For YbMnReSb2 (P3m1), runs with PBE in VASP were used to locate the pressure that gives a maximum atomic spin moment of 2.595 μB ± 0.010 μB. Results exist for the settings 0, 1, 2 and 4 GPa only. Intermediate settings were not computed.

Starting at 1 GPa, the value obtained is 2.532 μB. This is below the target. Since one run does not show which direction to take, a second run is made at 0 GPa, giving 2.591 μB. As the result falls within the tolerance, the search is complete.